Which of 8 crystals that contain titanium has a shear modulus of 147 GPa, within 4 GPa? The shear modulus is calculated for one candidate at a time with PET-OMat-S in UPET.

Earlier calculations provide the mean nearest-neighbour distance for every candidate, as shown in the following table.

| candidate | structure | mean nearest-neighbour distance (Å) |
|---|---|---|
| Ti3Co2NiSi3 | Amm2 | 2.415 |
| Ti2TaNbCo8 | P3m1 | 2.478 |
| HfTi2Nb2C2N3 | Imm2 | 2.187 |
| TiTa2Ru3 | P4/mmm | 2.708 |
| TiAl4CoNi2 | Pm | 2.429 |
| Hf2TiC3 | P-3m1 | 2.263 |
| Ti2IrRuSi4 | Pm | 2.424 |
| ZrTiNi8As4 | Cmmm | 2.400 |

Earlier results for crystals that contain titanium show that those with a larger mean nearest-neighbour distance mostly have a lower shear modulus. The next candidate is chosen with this in mind.

The first candidate is TiAl4CoNi2, with a calculated shear modulus of 35 GPa.

Because the value is too low, the search turns to HfTi2Nb2C2N3, which has a smaller mean nearest-neighbour distance (2.187 Å). The calculation gives 149 GPa.

This value matches 147 GPa within the tolerance, so this crystal is the one that was looked for.